A search among crystals that contain indium for a prescribed minimum direct gap

Among 10 crystals that contain indium, a crystal is sought whose minimum direct gap equals 1.59 eV to within 0.06 eV. Candidates are calculated one after the other with r2SCAN in VASP. The crystal structures used here had previously been relaxed with PBEsol. The following table gives the mean atomic mass of every candidate, which is known in advance.

| candidate | structure | mean atomic mass (u) |
|---|---|---|
| AlGaInN3 | P4mm | 42 |
| InSbSe3 | Cc | 95 |
| AlIn2AsP2 | I-4m2 | 66 |
| Al3Ga3In2N8 | Pm | 39 |
| In2AsP | I-42d | 84 |
| GaIn3As2P2 | P3m1 | 78 |
| GaInN2 | I-42d | 53 |
| AlIn3Sb2As2 | Pm | 96 |
| Y2Sc2InN5 | C2/m | 45 |
| Cs2AlInH6 | Fm-3m | 41 |

Among crystals that contain indium, a higher mean atomic mass has mostly gone with a smaller minimum direct gap in earlier results, and the search makes use of this.

The first candidate is InSbSe3, whose minimum direct gap comes out as 1.27 eV. As the value falls short of the target, the next candidate is chosen with a lower mean atomic mass. This is GaIn3As2P2 (78 u), which yields 0.42 eV. For GaIn3As2P2, the result deviates further from the target, which the rule of thumb does not predict. Factors other than the mean atomic mass evidently contribute, and the search continues. With the value too low, Al3Ga3In2N8 is chosen next for its lower mean atomic mass of 39 u. Its result is 1.90 eV. A straight line through the last two results puts the target at a mean atomic mass of about 47 u. Y2Sc2InN5 comes nearest among those left, at 45 u. It gives 1.62 eV. Having reached the target after four runs, the search ends with this crystal.